The question was at which strain along [001] under uniaxial stress the mean nearest-neighbour distance of Sc3InN4 (C2/m) came to 2.2450 Å, within 0.0004 Å. This was answered by PET-OMat-S calculations in UPET. Runs were possible only at -1.5, -0.75, 0, +0.75 and +1.5 %.

The series began at 0 %, with a result of 2.2485 Å. The value so far was too high. Since stretching a crystal usually moves its atoms apart, the next run used -0.75 %, on the side this pointed to, and gave 2.2450 Å. The result lay within the tolerance, so the search stopped there.